This search looks for the pressure at which PbSb2O6 (P-31m) has a static permittivity of 13.6, within 0.2. Each run uses PBE in VASP 6.6.1. Runs are available only at 0, 1.5, 3, 4.5 and 6 GPa.

Run one is at 0 GPa and gives 17.5. The starting setting was the most extreme one available. Its value exceeded the target. Settings on the far side do not exist, so the search moved the other way. With 3 GPa, the value is 15.0. A straight line through the last two results meets the target near 4.7 GPa. The run at 4.5 GPa gives 14.2. A linear estimate from the last two runs puts the target near 5.6 GPa. The closest setting is 6 GPa, which gives 13.7. This value lies close enough to the target of 13.6. The search is complete.

The following table gives every run from the text above. The rows follow the order of the runs.

| pressure (GPa) | static relative permittivity |
|---|---|
| 0 | 17.5 |
| 3 | 15.0 |
| 4.5 | 14.2 |
| 6 | 13.7 |